### Screening crystals of space group R32 that contain oxygen for a wanted value of the bulk modulus

The task is to find, among 9 crystals of space group R32 that contain oxygen, one with a bulk modulus of 43.8 GPa ± 6.0 GPa. Candidates are calculated one after another with PET-OMat-S in UPET 0.3.1.

Before the search starts, the volume per atom of the candidates is already available from earlier calculations. The values are collected here.

| candidate | volume per atom (Å³) |
|---|---|
| LiTiC2O6 | 10.25 |
| VGaO3 | 10.44 |
| CrFeO3 | 10.44 |
| AlFeO3 | 9.64 |
| VFeO3 | 10.63 |
| GeO2 | 19.37 |
| SiO2 | 16.40 |
| Co3Au3O8 | 12.53 |
| SnO2 | 26.62 |

A guide for the search comes from earlier results for crystals of space group R32 that contain oxygen. Within this group, a larger volume per atom mostly goes with a lower bulk modulus.

1. We start with CrFeO3. Its bulk modulus comes out as 193.2 GPa.
2. The value is too high, so the search turns to a larger volume per atom: GeO2, at 19.37 Å³, gives 43.5 GPa.

This crystal is the one that was looked for, so the search ends here.